The question is which of 12 crystals of space group P4/mmm that contain oxygen has a maximum zone-centre phonon frequency without LO shift of 449 cm⁻¹, within 20 cm⁻¹. The maximum zone-centre phonon frequency without LO shift is calculated with PBE in the unnamed code, one candidate at a time. Earlier calculations supply the bulk modulus of the candidates, which the table below collects.

```
candidate  bulk modulus (GPa)
LiTi2BiO6              177.74
SrGe2PbO6              157.26
Ba2TiPbO6              122.36
WSO6                   159.74
BaSnSO2                 87.13
BaSnSeO2                75.64
LaHf2CuO6              166.78
YCd4BiO4                68.68
Ba2TiTaO6              163.79
BaSnTeO2                60.09
Ba2ZrPbO6              125.68
NaLaZr2O6              156.82
```

In crystals of space group P4/mmm that contain oxygen, as earlier results show, the maximum zone-centre phonon frequency without LO shift mostly rises with the bulk modulus, being higher where the bulk modulus is higher, and the choice follows this.

The calculation for Ba2ZrPbO6, taken first, yields 653 cm⁻¹. Since the result is too high, YCd4BiO4 is taken next, with its lower bulk modulus of 68.68 GPa. It gives 445 cm⁻¹. This crystal is therefore the one sought, found after two runs.